For MoS2 (single layer), which strain along the line at right angles to a shortest lattice vector under uniaxial stress brings the electron affinity to 4.29 eV, within 0.01 eV? We calculate it with HSE06, using Quantum ESPRESSO. Before these calculations, the structures had been relaxed with PBE. Any run has to use one of 0, +0.5, +1 and +1.5 %. Settings in between are not available.

The first run, at 0 %, gives 4.25 eV. The first run used a setting at the end of the range. Its result was too low. Only settings on one side remain. The next run uses +0.5 %. It gives 4.29 eV. That is inside the tolerance. No further runs are needed.